Target density of TaNbN2 (P3m1): search over pressure

Calculations with PET-OMat-S in UPET 0.3.1 were used to determine the pressure at which the density of TaNbN2 (P3m1) reaches 9.681 g/cm³, within 0.040 g/cm³. No settings other than 0, 2.5, 5 and 10 GPa were considered in the calculations.

At 0 GPa, the first run yields 9.378 g/cm³. The next run used 2.5 GPa, which gave 9.488 g/cm³. This setting was chosen on the side indicated by physics, since pressure raises the density and the preceding value was too low. A straight line through the last two runs reaches the target at about 6.9 GPa. The nearest available setting is 5 GPa, which gives 9.596 g/cm³. The direction of the last step was correct, but the step was too small. A run at 10 GPa, further in the same direction, gives 9.788 g/cm³. The closest result, 9.596 g/cm³, was obtained with 5 GPa, but it lies outside the tolerance, as does the result for the other neighbouring setting. Of the two settings, 5 GPa and 10 GPa, neither reaches 9.681 g/cm³, which lies between their results. Linear interpolation gives about 7.2 GPa.